In this exercise, the formation energy of 8 crystals that contain boron is calculated candidate by candidate with PET-OMAD-S in UPET 0.3.1, until one is found at -1.292 eV/atom within 0.010 eV/atom. Each candidate's mean atomic mass is known already, and the table below lists it.

```
candidate  structure  mean atomic mass (u)
Al2BP3          C222                  26.3
InBN2           P3m1                  38.4
Al2RuB6         R-3m                  24.4
Al2B6AsP7       P3m1                  25.7
Ga2BSbAs2       P3m1                  70.3
Sc3Al2BN6       P3m1                  23.6
ScAl2B5P8         Cm                  25.0
ScAlGaBP4         Pm                  34.5
```

Among crystals that contain boron, a higher mean atomic mass has mostly gone together with a higher formation energy in earlier results. We use this tendency to choose among the candidates. Starting with Al2B6AsP7, we obtain -0.224 eV/atom. This is too high, so a crystal with a lower mean atomic mass is taken next: Sc3Al2BN6, with a mean atomic mass of 23.6 u. It gives -1.291 eV/atom. This meets the requirement, and the search is complete after two runs.